The question is which share of Zn replaced by Mg brings the shear modulus of Zn4TeS3 (Amm2) to 17.2 GPa, within 0.4 GPa. Runs with PBE in VASP are used to find it. The search is restricted to 25, 50, 75 and 100 %, since runs are possible at these settings alone.

The initial setting is 50 %. It gives 22.0 GPa.

The result lies above the target. To find the direction, a second run follows at 25 %, giving 25.6 GPa.

Following a straight line through the two latest results, the target should lie near 83 %. The run is made at 75 % and yields 19.5 GPa.

Drawing a straight line through the last two points places the target near 94 %. At 100 %, the nearest setting, the result is 17.3 GPa.

This result lies within the tolerance, so the search ends here.

The table that follows records each run in the sequence in which it was performed.

```
share replaced (%)  shear modulus (GPa)
50                                 22.0
25                                 25.6
75                                 19.5
100                                17.3
```